Of 8 crystals that contain aluminium, which reaches a formation energy of -0.70 eV/atom (tolerance 0.03 eV/atom)? Each candidate is calculated in turn with PET-MAD-S 1.6+D3(BJ) in UPET.

Volume per atom of each candidate, from earlier calculations:

```
candidate	volume per atom (Å³)
Al3GaB2N6 (P1)	8.73
Y3Al5N8 (Cmm2)	10.69
LiHfAlPd (F-43m)	15.37
Al5InAs6 (P3m1)	23.46
AlIn3Se4 (Cm)	28.02
Al5InN6 (R3)	11.08
Al3GaIn2N6 (P31m)	12.06
YAlGa2N4 (Pm)	12.54
```

Earlier results for crystals that contain aluminium show that a larger volume per atom mostly goes with a higher formation energy. This guides the choice of the next candidate.

First candidate: Al5InN6, with a formation energy of -1.41 eV/atom. A larger volume per atom should raise the result. Candidate AlIn3Se4 (28.02 Å³) gives -0.69 eV/atom. The target was -0.70 eV/atom, and this crystal meets it. Search stopped after two runs.